For Mg2Si (antifluorite), the strain along [111] under uniaxial stress was varied to bring the minimum optical phonon frequency to 254.9 cm⁻¹, within 0.5 cm⁻¹. Each run was a PBEsol calculation in GPAW. For this question, the available settings were 0, +0.8, +1.6 and +2.4 %, and each run used one of these values.

The first setting tried was 0 %, and the result was 261.2 cm⁻¹.

With the first result too high at the outermost setting, only one direction was left to search. I then ran +1.6 %, and it gave 255.0 cm⁻¹.

Since this lay within the tolerance, no further runs were needed, and two runs had been made in total.